Which of the 8 point defects in crystals that contain tantalum has a defect formation energy of 0.83 eV, give or take 0.20 eV? I checked one candidate at a time with PBEsol calculations in VASP. The table below collects the maximum shift of a host atom of the candidates from earlier calculations.

| candidate | crystal structure | defect | max. shift of a host atom (Å) |
|---|---|---|---|
| TaNb2Al12Mo | Pmmm | Mo-on-Nb antisite, cell of 32 atoms | 0.03 |
| Sr2TaGaO6 | I4/m | O vacancy (6-fold site), cell of 29 atoms | 0.49 |
| Ta2Nb3N5 | P-6m2 | Nb vacancy (site 1 of 2), cell of 39 atoms | 0.16 |
| TiTa2NbC4 | P2/m | Ti vacancy, cell of 31 atoms | 0.10 |
| TaAs | WC type | B interstitial, cell of 37 atoms | 0.17 |
| TaCo6W | P4/mmm | Co vacancy (next to 8 Co and 4 Ta), −3.6% biaxial strain in the (001) plane, cell of 31 atoms | 0.10 |
| HfTaNbC3 | P3m1 | C vacancy (next to 3 Hf and 3 Ta), cell of 23 atoms | 0.07 |
| HfTaSi2 | P4/mmm | Hf-on-Ta antisite, cell of 32 atoms | 0.04 |

The guide here was a trend from earlier results for point defects in crystals that contain tantalum, in which a larger maximum shift of a host atom mostly comes with a higher defect formation energy.

The first candidate was the Ti vacancy in TiTa2NbC4, and its defect formation energy came out as 5.95 eV.

To bring the value down, I chose the Mo-on-Nb antisite in TaNb2Al12Mo, with a smaller maximum shift of a host atom of 0.03 Å, and it gave 0.73 eV.

This one fits, and the search ended after two runs.